### Searching among crystals that contain lead for a chosen mean nearest-neighbour distance

Calculations with SevenNet-0+D3(BJ) in SevenNet are made one candidate at a time, to find which of 12 crystals that contain lead has a mean nearest-neighbour distance of 2.099 Å, within 0.010 Å.

Each candidate comes with a known mean atomic mass, shown in the following table.

| candidate | structure | mean atomic mass (u) |
|---|---|---|
| CaSn2PbO6 | P4/mmm | 58.1 |
| ZrSn2PbO8 | Cmm2 | 55.3 |
| PbTiO3 | Amm2 | 60.6 |
| ZrPbBr6 | P312 | 97.2 |
| HfTi2Pb3O9 | Cmmm | 69.3 |
| ZrGePb2O6 | I4mm | 67.4 |
| K2GePbO4 | C2 | 52.8 |
| Ba2ZrPbO6 | P4/mmm | 66.9 |
| PbZrO3 | P4mm | 69.3 |
| SiPbO4 | Cmmm | 49.9 |
| HfAl2PbO6 | P4/mmm | 53.6 |
| ScTaPb2O6 | Amm2 | 73.6 |

Guided by earlier results for crystals that contain lead, the search relies on the finding that those with a higher mean atomic mass mostly show a larger mean nearest-neighbour distance.

1. Starting with ZrGePb2O6, the calculation gives 2.077 Å.
2. To bring the value up, a crystal with a higher mean atomic mass is chosen: HfTi2Pb3O9, at 69.3 u. It gives 2.106 Å.

That matches the target of 2.099 Å, so this crystal is the one sought.